### Finding the biaxial strain in the (0001) plane that gives Bi3SbTe6 (R3m) the wanted band gap

Here we search for the biaxial strain in the (0001) plane at which the band gap of Bi3SbTe6 (R3m) equals 0.318 eV to within 0.009 eV, using PBE+D3 in CP2K 2026.2. The settings we can compute are limited to -2.4, -1.6, -0.8 and 0 %.

Our first run is at 0 % and gives 0.150 eV. A first run at the outermost setting gave a value that was too low. The only way to go from there is toward the other end, so we tried -1.6 % next and got 0.261 eV.

Drawing a straight line through the last two results puts the target at about -2.42 %. We run at -2.4 %, the closest setting available, and get 0.321 eV. That falls within the tolerance, which finishes the search after three runs.